The question was at which biaxial strain in the (11-20) plane the maximum zone-centre phonon frequency without LO shift of CaZn2P2 (P-3m1) would reach 291.7 cm⁻¹, within 0.8 cm⁻¹, and we answered it with PBEsol calculations in VASP 6.6.1. Only the settings -1.5, -0.75, 0, +0.75 and +1.5 % are admissible for the calculations.

We started at 0 % and got 298.2 cm⁻¹. That was too high, and from one run we could not tell which way to move, so we ran a second one at -1.5 %. It gave 309.1 cm⁻¹. A straight line through the last two runs reached the target at about +0.89 %. The nearest setting available was +0.75 %, and it gave 293.9 cm⁻¹. The direction was right but the step was too short. The next run, further on at +1.5 %, gave 290.0 cm⁻¹. So the search ended without a setting that hit 291.7 cm⁻¹. The results for +0.75 % and +1.5 % sat on either side of it, and no setting lay between those two. Neither was within the tolerance. The nearer was +1.5 %, giving 290.0 cm⁻¹. By linear interpolation the target would have been reached at about +1.17 %.